I sought the biaxial strain in the (001) plane at which the mean nearest-neighbour distance of Al4Sb3P (Pmm2) comes to 2.5639 Å with a tolerance of 0.0010 Å, running PET-OMat-S calculations in UPET 0.3.1 at several settings. Calculations are available only at the following settings: -1, 0, +1 and +2 %.

The run at 0 %, with which I began, gives 2.5471 Å. The value so far is too low. Since stretching a crystal usually moves its atoms apart, I move to +1 %, which gives 2.5559 Å. On a linear estimate from the last two runs, the target lies at about +1.9 %. The next run was therefore at +2 %, which is as close as the settings allow, and it gives 2.5646 Å. The result falls within the tolerance, and three runs were enough to reach it.